Question: at which share of Sc replaced by Ga does the lattice parameter b of Sc2GeO5 (C2/c) reach 9.9210 Å, within 0.0300 Å? Calculations with PBEsol in the unnamed code are used to find out. We can set up runs at 0, 33.3, 41.7 and 100 % and at no other setting.

At 33.3 % the result is 10.2331 Å. With the value above target, the next run goes to 100 % to see the trend. It gives 9.9138 Å. That is within the tolerance of the target, so the search stops here. An interpolated estimate for exactly 9.9210 Å is about 98.50 %.